This search looked among 15 crystals that contain indium for one with a band gap of 3.5 eV, within 0.1 eV. Candidates were calculated one after another using LAK in VASP 6.6.1. Before these calculations, all structures were relaxed with PBEsol. Each candidate's mean atomic mass was known beforehand, as listed here.

```
candidate          mean atomic mass (u)
In6SbAsP4 (Pm)                       84
YGaInP3 (C2/m)                       61
AlInO3 (C2/m)                        38
YGa2InO6 (R3)                        44
Al2Ga3InN6 (R3)                      38
AlIn3AsP3 (Aem2)                     67
In6AsP5 (C222)                       77
InAuSe2 (P3m1)                      117
GdInCuO4 (I4mm)                      57
AlGaIn2N4 (P3m1)                     48
In2CoCu (P4/mmm)                     88
Sc3In2N5 (R-3m)                      43
In2CuAg5 (Pm)                       104
Ga2InN3 (C2/m)                       49
InCuO2 (P6_3/mmc)                    53
```

The choice of the next candidate was guided by earlier results for crystals that contain indium: in these, a higher mean atomic mass was mostly found together with a smaller band gap.

AlIn3AsP3 was taken as the first candidate. Its band gap was 1.9 eV.

The result was below the target, and the next candidate was chosen with a lower mean atomic mass. This was AlInO3 (38 u), which gave 3.5 eV.

This was the crystal that had been looked for, and the search ended after two runs.